The band gap of HfZnF6 (Fm-3m) as a function of biaxial strain in the (110) plane: locating the target

The question for HfZnF6 (Fm-3m) is at which biaxial strain in the (110) plane its band gap reaches 6.18 eV, within 0.01 eV. We are answering it with PBE calculations in Quantum ESPRESSO. Only -3.6, -2.4, -1.2 and 0 % are open to us as settings for the runs.

We started at -1.2 % and got 6.15 eV. Since the value is too low and one run can't show the direction, we checked 0 % as well, which gives 6.18 eV. The target is reached at 0 %, with a result of 6.18 eV. In all, the search needed two runs.